The question for GaSb (wurtzite) is at which thickness of a film with (11-20) faces its ionisation energy reaches 5.196 eV, within 0.020 eV. We are answering it with HSE06@PBE calculations in GPAW 26.7.0. The crystal structures were relaxed beforehand with PBEsol. For now, the set of settings we can run is limited to 6.5, 8.6, 10.8 and 12.9 Å.

First up is the run at 8.6 Å, which gives 5.022 eV. Too low so far. To see which way the value moves, we ran a second point at 12.9 Å and got 4.843 eV. The last step took us further from the target, so we tried 6.5 Å on the opposite side. The result is 5.210 eV. That is within the tolerance, so the search ends here after three runs.